For SrEuTeSe (R3m), the task is to tune the strain along [0001] under uniaxial stress until the density is 5.68 g/cm³ to within 0.01 g/cm³. The calculations were done with PBE in VASP 6.6.1. We can only run at -4.5, -3, -1.5 and 0 %, which means the closest match among those is the best we can report.

Starting at 0 %, the result is 5.61 g/cm³. The value so far is too low. Since stretching a crystal usually lowers its density, the next setting to try is −1.5 %, which gave 5.64 g/cm³.

Going by a straight line through the previous two points, the target should be near −3.5 %. At −3 %, the nearest setting on offer, the result is 5.67 g/cm³. Good enough, as it's inside the tolerance, and the search ends there.

Below is the full list of runs, in the same order as they were carried out.

| strain (%) | density (g/cm³) |
|---|---|
| 0 | 5.61 |
| −1.5 | 5.64 |
| −3 | 5.67 |